The question here is which of 11 crystals of space group Fd-3m has a formation energy of -1.873 eV/atom, to within 0.080 eV/atom. I calculated the formation energy of the candidates one after another with LDA, using VASP.

The volume per atom of every candidate is known from earlier calculations and is given in the following table.

```
candidate	volume per atom (Å³)
SnTe2	29.683
K3NaS2	27.993
NaAg3S2	18.124
NaSbP2	45.133
CsSbP2	45.110
NaLi3S2	15.889
RbSbP2	45.237
KSbP2	45.267
GeSnTe2	27.914
SnS2	22.449
ScAlN2	9.543
```

I chose candidates using a trend seen in earlier results for crystals of space group Fd-3m: those with a larger volume per atom mostly also have a higher formation energy. I started the search with CsSbP2, whose formation energy came out as 0.541 eV/atom. That is too high. Moving to a smaller volume per atom, I calculated ScAlN2, whose volume per atom is 9.543 Å³, and found -1.898 eV/atom. This agrees with -1.873 eV/atom within the tolerance, so no further candidates needed to be examined.